# Band gap of TaNbO5 (Pmn2_1) as a function of biaxial strain in the (001) plane

Calculations with optB88-vdW in Quantum ESPRESSO were used to find the biaxial strain in the (001) plane giving TaNbO5 (Pmn2_1) a band gap of 1.97 eV, within 0.02 eV. The structures used here came from an earlier relaxation with PBEsol. Runs were possible only at the following settings: -3, -1.5, 0, +1.5 and +3 %.

At 0 %, the first run gave 2.16 eV. The value was too high. With only one run, the direction was unknown, so a second run followed at -1.5 %, giving 2.06 eV. The last two runs, joined by a straight line, met the target near -2.9 %. The next run used -3 %, as near as was available, and gave 1.96 eV. The result fell within the tolerance, and no further runs were needed.

All runs described above are listed below in the order in which they were made.

| strain (%) | band gap (eV) |
|---|---|
| 0 | 2.16 |
| -1.5 | 2.06 |
| -3 | 1.96 |